# Finding a target mean nearest-neighbour distance among crystals of space group Pmm2

I looked among 11 crystals of space group Pmm2 for a mean nearest-neighbour distance of 2.400 Å, within 0.010 Å. The mean nearest-neighbour distance was calculated for one candidate after another, with PET-OMat-S in UPET.

Below, each candidate is listed with its known mean atomic mass.

```
candidate      mean atomic mass (u)
Y2Sc3Al3N8                     31.6
TaNbMo2P4                      73.7
Al3GaAsP3                      39.8
GaIn3Sb3As                    106.8
In4BiSbP2                     106.5
YZr2Hf                        112.5
TiCo3Ni3W                      73.1
Na4Cr4As3P                     46.3
Co2NiCuPt2                    105.0
Al3Ga3As2P4                    47.0
TiAl2GaSb2As2                  70.6
```

Among crystals of space group Pmm2, earlier results show that those with a higher mean atomic mass mostly have a larger mean nearest-neighbour distance. I used this to guide the choice.

I started with YZr2Hf, which gives 3.198 Å. Too high, so I looked for a lower mean atomic mass and took Y2Sc3Al3N8 (31.6 u). The result is 2.161 Å. A straight line through the last two results puts the target at a mean atomic mass of about 50.2 u. Of the remaining candidates, Al3Ga3As2P4 comes nearest, at 47.0 u. It gives 2.405 Å. This is the crystal sought, with a value that matches 2.400 Å within the tolerance.